Among 12 crystals that contain magnesium, one with a mean nearest-neighbour distance of 3.116 Å to within 0.040 Å was sought. Candidates were calculated one at a time with PET-OMAD-S in UPET 0.3.1.

For each candidate, the known mean atomic mass is given in the following table.

| candidate | mean atomic mass (u) |
|---|---|
| MgZnO2 (P4/mmm) | 30.42 |
| La6MgAl (P4/mmm) | 110.59 |
| Mg3ZnTeSe2S (Amm2) | 56.99 |
| LiMgSn (half-Heusler) | 49.98 |
| KLiMgTe2 (I-4m2) | 65.11 |
| Mg2CdSbCl3 (P4/mmm) | 55.59 |
| Mg5Te3Se2 (C2/m) | 66.23 |
| MgSc4ZnS8 (F-43m) | 37.57 |
| Mg6BiAs3 (R-3m) | 57.96 |
| MgAg2SnS4 (I-4) | 60.87 |
| Ca2MgCd3Sb4 (Cm) | 92.87 |
| MgPbC2N4 (C2/m) | 38.94 |

The choice of candidates was guided by earlier results for crystals that contain magnesium, in which those with a higher mean atomic mass mostly show a larger mean nearest-neighbour distance. The first candidate is MgAg2SnS4, with a calculated mean nearest-neighbour distance of 2.447 Å. Since the value falls short, a candidate with a higher mean atomic mass comes next. That is Ca2MgCd3Sb4 (92.87 u), which gives 2.917 Å. The linear estimate based on the last two results is a mean atomic mass of about 106.42 u. Of the candidates not yet calculated, La6MgAl (110.59 u) lies nearest and yields 3.447 Å. At the end of the search, no candidate matched. The results so far, combined with the rule that guided the selection, narrow the expected mean atomic mass to values between 92.87 u and 110.59 u. No candidate left untried falls within these bounds. The closest result, 2.917 Å, was obtained for Ca2MgCd3Sb4 over three runs in total.